### Screening crystals that contain indium for a wanted Young's modulus

Using PET-OMat-S in UPET 0.3.1, we calculate the Young's modulus of 11 crystals that contain indium one by one until one comes within 2 GPa of 49 GPa. The table below lists the mean nearest-neighbour distance for each candidate, as found in earlier calculations.

| candidate | structure | mean nearest-neighbour distance (Å) |
|---|---|---|
| In2CoAuSn6 | C2 | 2.7175 |
| AlGa3InSb5 | Pm | 2.7072 |
| In5Sb4P | R3m | 2.7818 |
| AlGa3In2Sb5As | Cm | 2.6690 |
| Li4ZnIn2Co | R3m | 2.6851 |
| ZnInAsTe | R3m | 2.5751 |
| MgZrInNi2 | Cmmm | 2.6200 |
| In3Ni6Cu2Ag | P-6m2 | 2.5428 |
| LuInCuAu | F-43m | 2.9176 |
| In6AsP5 | Pmm2 | 2.5875 |
| YGa9In2N12 | P1 | 1.9856 |

Earlier results for crystals that contain indium show that those with a larger mean nearest-neighbour distance mostly have a lower Young's modulus. We use that to pick the next candidate.

1. The first candidate, AlGa3InSb5, gives 62 GPa.
2. Too high, so the next candidate should have a larger mean nearest-neighbour distance. We take In5Sb4P (2.7818 Å) and get 48 GPa.

This crystal meets the target of 49 GPa within the tolerance, and the search ends.